Search over biaxial strain in the (10-10) plane for AlNiCu (P3m1). Target mean nearest-neighbour distance: 2.4751 Å ± 0.0020 Å. Method PBEsol, program GPAW. The grid of settings is fixed at 0, +1.2, +2.4 and +3.6 %, so every run has to use one of these.

The starting run, at 0 %, yields 2.4621 Å. As stretching a crystal usually moves its atoms apart, a value that is too low calls for a step toward +2.4 %. That run gives 2.4883 Å.

Drawing a line through the last two results gives about +1.2 %. At +1.2 % the result is 2.4752 Å. The target is met within tolerance after three runs. No further runs.

The table below lists every run from this entry in order of execution.

| strain (%) | mean nearest-neighbour distance (Å) |
|---|---|
| 0 | 2.4621 |
| 2.4 | 2.4883 |
| 1.2 | 2.4752 |